### Screening crystals that contain bismuth for a target elastic constant C12

One by one, 11 crystals that contain bismuth can be calculated with PET-OMat-S in UPET. The question is which of them has an elastic constant C12 of 59 GPa, within 4 GPa. The table shows the mean nearest-neighbour distance for every candidate, taken from earlier calculations.

```
candidate   structure  mean nearest-neighbour distance (Å)
Ga2InBi2P        P3m1                                 2.64
SiBi7           Pm-3m                                 3.22
Li2BiSbO6        P4/m                                 2.09
GdYBi2           R-3m                                 3.18
InAu2BiSb2        R3m                                 2.90
Mn6SnBi         P-6m2                                 2.45
AlFe2BiO6          R3                                 2.00
AlRu2BiO6          R3                                 2.00
LaAl2BiO6      P4/mmm                                 2.05
Mg6BiAs3         R-3m                                 2.70
AuHg2Bi         F-43m                                 3.17
```

A pattern from earlier results for crystals that contain bismuth helps here: those whose mean nearest-neighbour distance is larger mostly have an elastic constant C12 that is lower. The first candidate is AuHg2Bi, with an elastic constant C12 of 53 GPa. The result lies below the target. We move to a crystal with a smaller mean nearest-neighbour distance, InAu2BiSb2 (2.90 Å), and get 59 GPa. That is close enough to the target to end the search, after two runs, with this crystal.